### Finding the strain along [001] under uniaxial stress at which TiRh (P4/mmm) reaches a target mean nearest-neighbour distance

Using VASP 6.6.1 with r2SCAN, we search for the strain along [001] under uniaxial stress that gives TiRh (P4/mmm) a mean nearest-neighbour distance of 2.6961 Å, accepting any result within 0.0010 Å of this value. Runs are available at -3, -1.5, 0, +1.5 and +3 % and at no other setting.

We begin at 0 %, where the calculation yields 2.6887 Å. As the current result is too low and stretching a crystal usually moves its atoms apart, the search continues on the side this indicates, with +1.5 %. That run gives 2.6961 Å. Since this falls inside the tolerance, the search ends, after two runs in total.